**Tuning the formation energy of PdSbSe (P2_13) by share of Se replaced by Te**

We seek the share of Se replaced by Te that brings the formation energy of PdSbSe (P2_13) to -0.427 eV/atom, within 0.002 eV/atom, using PBEsol calculations in VASP 6.6.1. Given: calculations can be carried out at 0, 25, 50, 75 and 100 % and at no intermediate or further setting.

The first run is at 75 % and gives -0.403 eV/atom. The result exceeds the target. To find the direction, a second run is made at 100 %, giving -0.401 eV/atom. Away from the target, so the direction is reversed. Run at 50 %: -0.411 eV/atom. The step helped but fell short. Going further, to 0 %, gives -0.448 eV/atom. By a straight line through the last two points, the target lies at about 28 %. Next run at 25 %, the nearest possible setting, gives -0.426 eV/atom. The result lies within the tolerance around the target -0.427 eV/atom. The search stops after five runs.

The following table gives every run above, in chronological order.

```
share replaced (%)  formation energy (eV/atom)
75                                      -0.403
100                                     -0.401
50                                      -0.411
0                                       -0.448
25                                      -0.426
```